Among 12 crystals of space group P4/mmm, one with a basal-plane phonon-limited resistivity at 300 K of 23 μΩ cm, within 2 μΩ cm, is sought. Candidates are calculated one at a time with PBEsol in the unnamed plane-wave code. Known values of Drude plasma energy from earlier calculations:

| candidate | Drude plasma energy (eV) |
|---|---|
| ZrVB2 | 5.8 |
| Ta3W | 8.1 |
| ZrTaGe2 | 4.3 |
| HfTiC2 | 3.5 |
| Nb3In | 4.0 |
| Lu2Y2O | 3.5 |
| InCuPd2 | 4.9 |
| AgRh3 | 6.4 |
| TaNbW2 | 8.2 |
| NbPtRu2 | 6.0 |
| WMoSi2Ge2 | 2.6 |
| AgAu2Sn | 7.0 |

Earlier results for crystals of space group P4/mmm show that those with a higher Drude plasma energy mostly have lower values of basal-plane phonon-limited resistivity at 300 K. This guides the choice.

1. The first candidate is HfTiC2, with a basal-plane phonon-limited resistivity at 300 K of 18 μΩ cm.
2. Too low. Moving to a lower Drude plasma energy, the next candidate is WMoSi2Ge2 (2.6 eV), which yields 22 μΩ cm.

This crystal is the one looked for, found after two runs.